## Which of the crystals that contain zinc has the wanted maximum zone-centre phonon frequency without LO shift?

Our aim was to find a candidate among 11 crystals that contain zinc with a maximum zone-centre phonon frequency without LO shift within 10 cm⁻¹ of 577 cm⁻¹. The calculations were done one crystal at a time in UPET with PET-OMat-S.

The table below lists the mean nearest-neighbour distance of each candidate, taken from earlier calculations.

| candidate | mean nearest-neighbour distance (Å) |
|---|---|
| TiZnCu2S4 (I-4) | 2.313 |
| Mn2ZnCd (P4/mmm) | 2.705 |
| Zn4BeSe5 (I-4m2) | 2.422 |
| Li2Zn (P6/mmm) | 2.602 |
| Zn2Cu3 (Immm) | 2.585 |
| ZnTlPt2 (P4/mmm) | 2.756 |
| ZnHgSe2 (P6_3mc) | 2.547 |
| MgZnPbSe3 (P3m1) | 2.622 |
| YZnIn (Imma) | 2.992 |
| Zn2Cd3SeS4 (R3m) | 2.482 |
| ZnBe2Al2Ni (Pm) | 2.278 |

Earlier results for crystals that contain zinc show that those with a larger mean nearest-neighbour distance mostly have a lower maximum zone-centre phonon frequency without LO shift. We used this to guide which candidate to try. First we calculated YZnIn: 210 cm⁻¹. This is too low, so next we tried a crystal with a smaller mean nearest-neighbour distance: Zn4BeSe5, whose mean nearest-neighbour distance is 2.422 Å. It gives 493 cm⁻¹. This is lower than we want, so we went to ZnBe2Al2Ni, whose mean nearest-neighbour distance of 2.278 Å is smaller. We get 583 cm⁻¹. This crystal fits the target of 577 cm⁻¹, and the search ends after three runs.